Search among 13 point defects in crystals that contain antimony for a defect formation energy of 2.3 eV (tolerance 0.1 eV). Each candidate run separately, SevenNet-l3i5+D3(BJ) in SevenNet 0.13.0.

Earlier calculations give the following maximum shift of a host atom for the candidates.

| candidate | crystal structure | defect | max. shift of a host atom (Å) |
|---|---|---|---|
| AlInSbAs | R3m | In vacancy, cell of 27 atoms | 0.4 |
| Sb6Te5Se4 | Cm | Te-on-Se antisite (site 2 of 4), cell of 30 atoms | 0.1 |
| Sb4Se3S3 | P2_1/m | Sb vacancy (next to 5 S and 1 Se), cell of 39 atoms | 0.3 |
| Ga4In2SbAs5 | P3m1 | In vacancy (next to 4 As), cell of 35 atoms | 0.5 |
| GaInSbAs | R3m | Ga-on-Sb antisite, cell of 28 atoms | 0.2 |
| BiSbTe2Se | Cm | Te-on-Bi antisite (next to 1 Se and 5 Te), cell of 30 atoms | 0.1 |
| Al2SbAs | P3m1 | Sb vacancy, cell of 35 atoms | 0.7 |
| Al3SbAs2 | P3m1 | Al vacancy (site 3 of 6), cell of 35 atoms | 0.3 |
| BiSbTeSe2 | R3m | Te-on-Bi antisite, cell of 35 atoms | 0.1 |
| ScSb3Te4Se2 | Pm | Te vacancy (site 2 of 4), cell of 29 atoms | 0.4 |
| BiSb3Te4Se2 | R3m | Sb-on-Se antisite (6-fold site), cell of 30 atoms | 0.1 |
| LiSbTe2 | P-3m1 | Sb interstitial, cell of 37 atoms | 3.3 |
| ScSnSbTe4 | – | Te vacancy (next to 3 Sb), sheet, cell of 27 atoms | 0.3 |

Earlier results for point defects in crystals that contain antimony show that a larger maximum shift of a host atom mostly goes with a higher defect formation energy. This guides the choice of candidates here.

1. The Te vacancy in ScSb3Te4Se2 first. Result 1.5 eV.
2. To bring the result up, the Sb vacancy in Al2SbAs is calculated next, with a larger maximum shift of a host atom of 0.7 Å. It gives 2.3 eV.

This is the crystal sought. Search closed.